# Search among crystals that contain silicon for a target minimum direct gap

Which of 14 crystals that contain silicon has a minimum direct gap of 2.56 eV, within 0.10 eV? Candidates are run in turn with PBE in CP2K.

Values of mean atomic mass, available for all candidates, are given in the following table.

```
candidate,structure,mean atomic mass (u)
MgSiO3,R-3c,20
Ge2SiN4,Cc,33
TiSiO4,P2_1,23
SiGe2PbS5,Cm,60
SiGe2SnS5,Cm,50
Si5Ge6Sn,P-4m2,58
ScGaSi2O7,C2,26
Ti3SiO8,Pm,25
HfSiO4,P-6m2,45
SiPbB12,P4/mmm,26
HfSi2N4,Pm,42
Si2GeSnO8,Pmmm,31
Si3Ge2,C2/m,46
SiGePbO6,P2,45
```

The choice of candidates follows a trend seen earlier for crystals that contain silicon. Where the mean atomic mass is higher, the minimum direct gap is mostly smaller.

The first candidate is Ti3SiO8. Its minimum direct gap comes out as 2.80 eV. Since the result is above target, ScGaSi2O7 is chosen for its higher mean atomic mass of 26 u. It gives 3.94 eV. Contrary to the guiding rule, ScGaSi2O7 is further from the target. Other factors besides mean atomic mass are involved, and the search goes on. Since the result is above target, HfSi2N4 is chosen for its higher mean atomic mass of 42 u. It gives 2.51 eV. The search ends here with this crystal. Total: three runs.